A target Debye temperature among crystals that contain silicon

We now seek, among 11 crystals that contain silicon, a crystal with a Debye temperature of 325.10 K, allowing 20.00 K. The Debye temperature is obtained with PET-OMat-S in UPET 0.3.1 for one candidate after another. For every candidate the mean atomic mass is already known, and the table below lists it.

| candidate | mean atomic mass (u) |
|---|---|
| HfTaRu4Si4 (P4/mmm) | 88 |
| Si7C (P-43m) | 26 |
| TiTaSiC (R3m) | 67 |
| VSi3C4 (P3m1) | 23 |
| SiC (zinc blende) | 20 |
| Si4GeSn5 (Imm2) | 78 |
| HfTaSi (P3_212) | 129 |
| NiPdPt2Ir4Si8 (Cm) | 97 |
| MgCdSi2P4 (I-4) | 40 |
| MnSi2 (P4/mmm) | 37 |
| NbSi2 (P6_422) | 50 |

Earlier results for crystals that contain silicon show that those with a higher mean atomic mass mostly have a lower Debye temperature. This guides the choice of the next candidate. For Si7C, the first candidate, the calculation gives a Debye temperature of 653.13 K. Too high. Following the rule of thumb, we choose TiTaSiC, whose mean atomic mass of 67 u is higher, and find 317.49 K. TiTaSiC meets the target with 317.49 K, after two runs.